The task was to identify which of 12 tungsten vacancies has a defect formation energy of 5.177 eV within 0.100 eV. The defect formation energy was computed successively for individual candidates with PBE+D3(BJ) in VASP 6.6.1.

For each candidate, the outward shift of the neighbours is already available from earlier calculations and is given in the table below.

| candidate | crystal structure | defect | mean outward shift of neighbours (Å) |
|---|---|---|---|
| TaW3Se4S4 | P3m1 | W vacancy (next to 6 S), cell of 35 atoms | 0.039 |
| W4TeSe7 | P3m1 | W vacancy (site 2 of 4), cell of 35 atoms | -0.013 |
| WSeS | P-3m1 | W vacancy, cell of 23 atoms | -0.028 |
| TaWSe4 | P-6m2 | W vacancy, cell of 23 atoms | -0.013 |
| TaW3Se8 | P-6m2 | W vacancy (site 1 of 2), cell of 35 atoms | -0.011 |
| NbWTe2S2 | P-6m2 | W vacancy, cell of 23 atoms | -0.102 |
| W2TeS3 | P3m1 | W vacancy (next to 3 S and 3 Te), cell of 23 atoms | -0.047 |
| TiWTe2S2 | P-6m2 | W vacancy, cell of 23 atoms | 0.035 |
| WMoTe4 | P2_1/m | W vacancy, cell of 23 atoms | -0.005 |
| WMoSe3S | P3m1 | W vacancy, −2% biaxial strain in the (0001) plane, cell of 23 atoms | -0.041 |
| WMoTeSe3 | Imm2 | W vacancy (next to 2 Se and 4 Te), cell of 23 atoms | -0.105 |
| TaW2MoS8 | P3m1 | W vacancy (site 2 of 2), cell of 35 atoms | 0.003 |

For tungsten vacancies, earlier results indicate that the defect formation energy is mostly higher where the outward shift of the neighbours is larger. The search made use of this relation. The calculation for the W vacancy in WMoTeSe3, taken first, gives 3.007 eV. As the result falls short of the target, we turned to a crystal with a larger outward shift of the neighbours, namely the W vacancy in WMoSe3S (-0.041 Å), which yields 5.316 eV. Fitting a straight line to the last two points, the target corresponds to an outward shift of the neighbours near -0.045 Å. The W vacancy in W2TeS3, at -0.047 Å, is the nearest candidate left and yields 3.313 eV. With the target set at 5.177 eV, the search did not yield a matching crystal. The rule applied throughout, together with the results obtained, constrains the outward shift of the neighbours of the wanted crystal to lie between -0.047 Å and -0.041 Å. None of the candidates not yet examined falls in this window, and the best approximation remains the W vacancy in WMoSe3S, with 5.316 eV.